### Biaxial strain in the (0001) plane as a handle on the density of NbVC2 (P-6m2)

Task: find the biaxial strain in the (0001) plane at which the density of NbVC2 (P-6m2) reaches 6.980 g/cm³, within 0.020 g/cm³. Each trial is a MACE-MPA-0 calculation in MACE. The settings that can be run are -4.5, -3, -1.5 and 0 %, and nothing in between.

Starting at 0 %, the result is 6.609 g/cm³.

So far the result is too low, and it is known that stretching a crystal usually lowers its density. The search therefore continues with -3 % and obtains 6.850 g/cm³.

From a linear estimate based on the last two runs, the target lies near -4.6 %. The closest setting we can use is -4.5 %, giving 6.979 g/cm³.

Since this is within the tolerance, no further runs are needed. In total the search took three runs.